Locating a wanted ionisation energy among films that contain magnesium

Which of 8 films that contain magnesium reaches an ionisation energy of 5.703 eV, within 0.050 eV? To answer this, the ionisation energy is calculated with HSE06 in VASP 6.6.1, one candidate after another. Structural relaxation had been performed earlier with PBE, and the resulting crystal structures were used as they were.

Previous calculations supply the band gap of all candidates considered here, which are listed in the following table.

| candidate | crystal structure | film | band gap (eV) |
|---|---|---|---|
| Mg4TeSe3(11-20) | R3m | 8.7 Å | 3.2 |
| Mg2SiSnN4(100) | I-4 | 4.7 Å | 1.6 |
| MgMnS2(010) | Cm | 5.5 Å | 2.2 |
| MgSnAs2(110) | I-42d | 8.7 Å | 1.5 |
| MgPbTeSe(11-20) | R3m | 4.3 Å | 2.6 |
| MgAl2N2(11-20) | R-3m | 7.6 Å | 1.2 |
| MgSiN2(010) | Pna2_1 | 6.5 Å | 3.9 |
| MgZnO2(11-20) | R-3m | 7.6 Å | 2.3 |

Among films that contain magnesium, a larger band gap has mostly gone together with a higher ionisation energy in earlier results, which provides a guide for the search. The first candidate is MgSiN2(010), and its ionisation energy is calculated to be 6.251 eV. Since this is too high, a crystal with a smaller band gap is taken next: Mg4TeSe3(11-20), with a band gap of 3.2 eV, which gives 6.391 eV. Against the rule of thumb, Mg4TeSe3(11-20) takes the value further from the target, so the band gap evidently does not decide the outcome on its own. The search goes on from here. Because the value exceeds the target, MgZnO2(11-20) is tried next, since its band gap of 2.3 eV is smaller. It returns 5.692 eV. The search therefore ends with this crystal, which matches the target of 5.703 eV after three runs.